To find which of 10 crystals of two elements came to an isotopically pure lattice thermal conductivity at 300 K of 39.64 W/(m K), within 5.00 W/(m K), candidates were calculated singly in UPET with PET-OMAD-S.

The Debye temperature of each candidate, known from earlier calculations, was as follows.

| candidate | structure | elastic Debye temperature (K) |
|---|---|---|
| BaS | rock salt | 243.1 |
| Na2O | antifluorite | 479.4 |
| BeTe | wurtzite | 329.6 |
| Li2Se | antifluorite | 361.5 |
| BeO | zinc blende | 1189.1 |
| Ge11Sn3 | R3m | 263.0 |
| InP | P4_2/mnm | 240.8 |
| SiSe2 | I-42d | 215.3 |
| FeP2 | Pnnm | 726.3 |
| GaF3 | R-3c | 449.3 |

The search was guided by a trend seen earlier for crystals of two elements: where the Debye temperature was higher, the isotopically pure lattice thermal conductivity at 300 K was mostly higher as well.

The search began with BaS, which gave 5.65 W/(m K).

The result was too low, so a crystal with a higher Debye temperature was taken next: BeTe, whose Debye temperature is 329.6 K. It gave 141.35 W/(m K).

The straight line through the last two points reached the target at a Debye temperature near 264.8 K. The next candidate was therefore Ge11Sn3, whose Debye temperature is 263.0 K. It gave 11.76 W/(m K).

The search stopped at this point. Its guiding rule, applied to the results obtained so far, pointed to a Debye temperature between 263.0 K and 329.6 K. No untried candidate had a Debye temperature in that interval. The nearest value found was 11.76 W/(m K), for Ge11Sn3.